Searching crystals of space group C2/m for a given formation energy

To find which of 12 crystals of space group C2/m reaches a formation energy of -0.618 eV/atom (within 0.060 eV/atom), I calculated candidates one after the other using PET-MAD-S 1.6 in UPET 0.3.1.

For each candidate, the mean nearest-neighbour distance is known from previous calculations:

| candidate | mean nearest-neighbour distance (Å) |
|---|---|
| Mg4ZnS5 | 2.576 |
| SnPb3S4 | 2.948 |
| Cu2Pt | 2.541 |
| CaCu2Sn2 | 2.677 |
| Nb3Mo5 | 2.751 |
| Sc2GaN3 | 2.168 |
| HfTi2CN2 | 2.147 |
| Mg6Te4SeS | 2.775 |
| HfTaC2 | 2.252 |
| Y2ScInN4 | 2.331 |
| Zn3CdF8 | 2.032 |
| HfNbAl6 | 2.728 |

Among crystals of space group C2/m, a larger mean nearest-neighbour distance has mostly gone with a higher formation energy in earlier results. That steered which candidate I picked next.

1. The first candidate was HfTi2CN2, and its formation energy came out as -1.709 eV/atom.
2. That is too low, so the next candidate needed a larger mean nearest-neighbour distance: Mg4ZnS5, with 2.576 Å. It gave -1.504 eV/atom.
3. Since the result was too low, I moved to a crystal with a larger mean nearest-neighbour distance, SnPb3S4 (2.948 Å), and got -0.634 eV/atom.

This one fits, and the search ended after three runs.